The task is to find the biaxial strain in the (001) plane at which GeSnO4 (P2/c) has a band gap of 1.226 eV, within 0.020 eV. Calculations with WC, run in SIESTA, provide the answer. The available runs cover -2, -1, 0, +1 and +2 % and nothing in between.

A first run at 0 % returns 1.002 eV.

This falls short of the target, but with only one result the direction is unclear. A second run at +1 % gives 0.870 eV.

The last two results, joined by a straight line, suggest about -1.7 %. At -2 %, the nearest setting on offer, the value is 1.215 eV.

This result falls inside the tolerance, and the search stops here.